We ask at which biaxial strain in the (001) plane the density of LiC (Immm) reaches 1.26 g/cm³ within 0.01 g/cm³, and answer this with PBEsol calculations in GPAW 26.7.0. We compute this quantity only at 0, +1.5, +3 and +4.5 %.

Starting at 0 %, we obtain a value of 1.36 g/cm³. With the current value too high, we turn to +3 %, because stretching a crystal usually lowers its density. This run yields 1.30 g/cm³. The straight line through the two most recent points crosses the target at roughly +5.0 %. Running at +4.5 %, as close as the settings allow, gives 1.26 g/cm³. With this value inside the tolerance around the target of 1.26 g/cm³, the search concludes.

The complete set of runs, in the order we ran them, is as follows.

```
strain (%)	density (g/cm³)
0	1.36
3	1.30
4.5	1.26
```